**Matching a wanted ionisation energy within films with (11-20) faces**

The search covers 11 films with (11-20) faces. Target: an ionisation energy of 5.1 eV, within 0.1 eV. Each candidate is calculated in turn, with PBEsol in Quantum ESPRESSO. Earlier calculations supply the band gap for each candidate. The table below gives them.

| candidate | crystal structure | film | band gap (eV) |
|---|---|---|---|
| GeSn2C(11-20) | R3m | 3.9 Å | 0.514 |
| Ca2IN(11-20) | R-3m | 7.5 Å | 1.391 |
| Cd5Te2SeS2(11-20) | R3m | 8.7 Å | 1.351 |
| HfSiC2(11-20) | P6_3mc | 8.4 Å | 0.539 |
| Al5As4P(11-20) | R3m | 6.0 Å | 0.244 |
| AlInP2(11-20) | R3m | 10.0 Å | 1.010 |
| AlSb(11-20) | wurtzite | 13.1 Å | 1.020 |
| Y2ScAlO6(11-20) | P-6m2 | 3.5 Å | 3.613 |
| Al3Ga2AsP4(11-20) | R3m | 3.9 Å | 1.935 |
| ScGaN2(11-20) | R-3m | 4.7 Å | 0.168 |
| AlGaO3(11-20) | R-3 | 7.3 Å | 2.369 |

Earlier results cover films with (11-20) faces. In these, the ionisation energy is mostly higher where the band gap is larger. The search uses this as a guide. The opening candidate, Al3Ga2AsP4(11-20), yields 5.8 eV. The result exceeds the target. So the search moves to a smaller band gap, picking Cd5Te2SeS2(11-20) (1.351 eV). The result is 5.5 eV. Fitting a straight line to the last two points gives a band gap of about 0.572 eV. HfSiC2(11-20), at 0.539 eV, is the nearest match left. It yields 3.7 eV. Linear estimate for the band gap: about 1.171 eV. Nearest remaining candidate: AlSb(11-20), at 1.020 eV. Result: 4.9 eV. The search ends without a match. Based on the results so far and the rule that guided the search, the wanted crystal should have a band gap between 1.020 eV and 1.351 eV. No untried candidate falls in that range. The closest result was that of AlSb(11-20), at 4.9 eV.